For SiC (wurtzite), the band gap depends on the biaxial strain in the (10-10) plane. The aim is a band gap of 2.220 eV, within 0.020 eV. We calculate it with PBE in VASP. Runs are possible at 0, +1.5, +3 and +4.5 %, and at no other setting.

We begin at 0 %. The result is 2.302 eV.

The value from the first run is too high. That run used the outermost setting, so nothing lies further in that direction. We therefore turn to +1.5 %, and obtain 2.207 eV.

The target of 2.220 eV is thus met. The search required two runs.